For BaTiO3 (cubic perovskite), the biaxial strain in the (001) plane is sought at which the volume per atom equals 13.10 Å³ within a tolerance of 0.03 Å³. The calculations are done with PET-OMat-S in UPET. Runs are possible at -2, -1, 0, +1 and +2 %, and at no intermediate or other setting.

The initial calculation at -2 % yields 12.80 Å³. The result so far is too low, and since stretching a crystal usually gives it more volume, the setting -1 % is the appropriate next step. It gives 12.96 Å³. Drawing a straight line through the last two points puts the target near -0.1 %. The next run is therefore made at 0 %, the nearest available setting, and gives 13.12 Å³. This lies within the tolerance of the target value, and no further runs are needed.